Screening of films that contain oxygen by work function

Search over 13 films that contain oxygen. Target work function: 5.8 eV within 0.1 eV. Each candidate is a separate PBE calculation in Quantum ESPRESSO 7.5.

Table of mean nearest-neighbour distances, one per candidate, from earlier calculations:

| candidate | crystal structure | film | mean nearest-neighbour distance (Å) |
|---|---|---|---|
| Co3NiPd2O6(100) | C2/m | 14.2 Å | 1.89 |
| HfTaO4(11-20) | R-3m | 3.5 Å | 1.98 |
| LiAlO2(10-10) | R-3m | 8.2 Å | 1.87 |
| BaMnO3(11-20) | P6_3/mmc | 8.6 Å | 2.06 |
| NaAgO(110) | half-Heusler | 10.1 Å | 2.27 |
| CdO(110) | rock salt | 5.1 Å | 2.33 |
| WO3(11-20) | P6/mmm | 5.0 Å | 1.82 |
| VO2(100) | – | 9 Å, O at the surface | 1.84 |
| IrO2(001) | rutile | 8.0 Å | 1.94 |
| Sr4Sb2O(100) | I4/mmm | 12.5 Å | 2.85 |
| RuO2(001) | rutile | 9.4 Å | 1.91 |
| Rh2O3(0001) | R-3c | 4.7 Å | 1.95 |
| Ag2PdO2(010) | Immm | 6.8 Å | 2.15 |

The search relies on earlier results for films that contain oxygen. In these, the work function is mostly smaller where the mean nearest-neighbour distance is larger. The first candidate is Ag2PdO2(010). Its work function comes out as 5.0 eV. Too low. So the next pick has a smaller mean nearest-neighbour distance. IrO2(001), with 1.94 Å, gives 5.0 eV. That is too low. Next comes a crystal with a smaller mean nearest-neighbour distance: WO3(11-20), at 1.82 Å. It gives 5.8 eV. The target was 5.8 eV. This crystal meets it. No further candidates are needed.